We search 12 crystals of space group P4/nmm that contain silicon for a bulk modulus of 88.4 GPa, allowing a tolerance of 3.0 GPa. Each candidate is treated individually with UPET at the PET-OMat-S level.

The following table gives the formation energy of the candidates, taken from previous calculations.

```json
[
  {"candidate": "VSiGe", "formation energy (eV/atom)": -0.24},
  {"candidate": "TiVSi", "formation energy (eV/atom)": -0.40},
  {"candidate": "ScTiSi", "formation energy (eV/atom)": -0.69},
  {"candidate": "NbSiAs", "formation energy (eV/atom)": -0.59},
  {"candidate": "WSiGe", "formation energy (eV/atom)": -0.12},
  {"candidate": "GdNiSi", "formation energy (eV/atom)": -0.76},
  {"candidate": "MoSiGe", "formation energy (eV/atom)": -0.30},
  {"candidate": "HfTiSi", "formation energy (eV/atom)": -0.72},
  {"candidate": "NbSiBi", "formation energy (eV/atom)": -0.18},
  {"candidate": "ZrTiSi", "formation energy (eV/atom)": -0.77},
  {"candidate": "HfSiS", "formation energy (eV/atom)": -1.15},
  {"candidate": "Mn2GaCo4Si", "formation energy (eV/atom)": -0.36}
]
```

The choice of the next candidate is informed by earlier results for crystals of space group P4/nmm that contain silicon, in which the bulk modulus tends to be higher where the formation energy is higher. For the first candidate, VSiGe, the calculation yields 143.5 GPa. With the result too high, GdNiSi is selected for its lower formation energy (−0.76 eV/atom). Its calculated value is 86.6 GPa. With this result, the desired crystal has been found after two runs in total.